Setting the lattice parameter a of Si5C3 (P-43m) by share of Si replaced by Ge

Which share of Si replaced by Ge gives Si5C3 (P-43m) a lattice parameter a of 4.8956 Å? A deviation of up to 0.0100 Å is accepted. The lattice parameter a is calculated with PET-OMat-S in UPET 0.3.1. Runs are possible only at 0, 40, 60, 80 and 100 %.

Start at 40 %. This gives 4.7681 Å. The value is too low. One run cannot tell the direction. We try 0 % next and get 4.6665 Å. The step went the wrong way. A run at 80 %, on the opposite side, gives 4.8739 Å. That is closer, yet still short of the target. So we continue to 100 % and get 4.9009 Å. This is within the tolerance. The search ends. By interpolation, the exact target of 4.8956 Å lies at about 96.1 %.